Consider AlRu (CsCl type). Calculations with PBEsol in the unnamed code are used to find the biaxial strain in the (110) plane at which its density equals 8.00 g/cm³, to within 0.02 g/cm³. In this exercise the calculations can be carried out only at the settings -1.5, -0.75, 0, +0.75 and +1.5 %, so the answer must be chosen from among these values.

Starting at +1.5 %, we find 7.92 g/cm³. At this stage the value is too low. It is known that stretching a crystal usually lowers its density, and so the setting 0 % should bring the value closer to the target. The run gives 8.07 g/cm³. From a linear estimate through the last two runs, the target should lie near +0.70 %. The closest setting on offer is +0.75 %, which gives 7.99 g/cm³. Since this is close enough to the target of 8.00 g/cm³, no further runs are needed.

The runs discussed so far are gathered here, listed in the order in which they were performed.

```
strain (%)  density (g/cm³)
1.5                    7.92
0                      8.07
0.75                   7.99
```